Matching a chosen mean nearest-neighbour distance within crystals that contain hafnium

A mean nearest-neighbour distance of 2.616 Å, to within 0.007 Å, is wanted from among 12 crystals that contain hafnium. The mean nearest-neighbour distance is worked out in VASP with PBE+D3(BJ), one crystal at a time.

Below are the candidates and their already known mean atomic mass.

```
candidate   structure  mean atomic mass (u)
HfCl3        P6_3/mcm                  71.2
HfNbS4          P-3m1                  66.6
Hf4Te3SeS4         Cm                 108.7
HfMoTeS3         P3m1                  83.0
HfNbSe4          P2/m                  97.9
HfSO            P-4m2                  75.5
ZrHf2Se3S3       P3m1                  86.8
Zr2Hf3S10        C2/m                  69.2
Hf6Te5SeS6       P31m                 110.0
ZrHfTa2S8        P2/m                  74.0
Hf2TeSe3        P-3m1                 120.2
HfTaPtSe6          Cm                 114.3
```

In earlier results for crystals that contain hafnium, the mean nearest-neighbour distance was mostly larger where the mean atomic mass was higher. This rule, limited to crystals that contain hafnium, informs the selection.

HfNbS4 is calculated first and gives 2.501 Å.

The result falls short. Choosing a higher mean atomic mass leads to ZrHf2Se3S3 (86.8 u), which gives 2.600 Å.

That is too low, so next comes a crystal with a higher mean atomic mass: HfNbSe4, at 97.9 u. It gives 2.617 Å.

This crystal is the one sought. The search is complete after three runs.